Controlling the mean nearest-neighbour distance of NiAs2 (Pnnm) with the biaxial strain in the (001) plane: a worked exercise

The mean nearest-neighbour distance of NiAs2 (Pnnm) depends on the biaxial strain in the (001) plane. We look for the biaxial strain in the (001) plane at which it equals 2.3444 Å, within 0.0020 Å. All runs use PBEsol in Quantum ESPRESSO. The calculations are limited to the settings 0, +0.75, +1.5 and +2.25 %.

Start with a run at +1.5 %. This gives 2.3580 Å. Physics helps here: stretching a crystal usually moves its atoms apart. The current value is too high. So we move to 0 %. Its result is 2.3326 Å.

The linear estimate is +0.70 %. Of the available settings, +0.75 % is nearest. It yields 2.3450 Å. The result agrees with the target 2.3444 Å within the tolerance. We stop after three runs.